# Searching crystals that contain carbon for a chosen Young's modulus

Among 11 crystals that contain carbon, we look for a Young's modulus of 129.0 GPa with a tolerance of 9.0 GPa. The Young's modulus of each candidate is calculated with PET-OMat-S in UPET 0.3.1, one at a time. Before choosing, we collect what is already known. Earlier calculations provide the formation energy for each candidate:

```
candidate,structure,formation energy (eV/atom)
ZrHf2B2C,P3m1,-0.597
HfNbW2C3,R3m,-0.363
Si2Ge5C,P-42m,0.292
TaNb3C4,Cmmm,-0.553
Mn6AlAgC2,P4/mmm,-0.098
Nb3CN2,P-6m2,-0.870
Nb4CN3,Pm-3m,-0.820
Zr2Hf2CN3,R-3m,-1.622
Zr2TaNbC2N2,Pm,-1.133
Si3SnC4,P3m1,0.125
Ti2BC,P2_1/m,-0.768
```

The choice is guided by earlier results for crystals that contain carbon. In these, the crystals with a higher formation energy mostly have a lower Young's modulus.

1. Candidate 1 is ZrHf2B2C, with a calculated Young's modulus of 240.4 GPa.
2. The result is above the target. The next choice is a crystal with a higher formation energy: Si3SnC4, at 0.125 eV/atom. It gives 333.3 GPa.
3. The result for Si3SnC4 moved away from the target, against the rule of thumb. So the formation energy does not decide everything. The search continues. To lower the result, we choose a higher formation energy. The candidate Si2Ge5C (0.292 eV/atom) gives 131.4 GPa.

This matches the target of 129.0 GPa within the tolerance, so this crystal is the one we are looking for.